For TiAlPt2 (P4/mmm), we look for the biaxial strain in the (001) plane that gives a volume per atom of 14.614 Å³ (within 0.020 Å³). Calculations with rev-vdW-DF2 in VASP will tell us. Runs are possible at -3, -2, -1 and 0 %, and at no other setting.

Run one, at 0 %, gives 14.845 Å³. So far the value is too high. Since stretching a crystal usually gives it more volume, the search moves to −1 %. That run gives 14.746 Å³.

Draw a straight line through the last two runs. It reaches the target at about −2.3 %. The nearest available setting is −2 %. It gives 14.626 Å³. That meets the tolerance. No further runs are needed.

The runs above are summarised below. Read the table from top to bottom to follow the order of work.

| strain (%) | volume per atom (Å³) |
|---|---|
| 0 | 14.845 |
| −1 | 14.746 |
| −2 | 14.626 |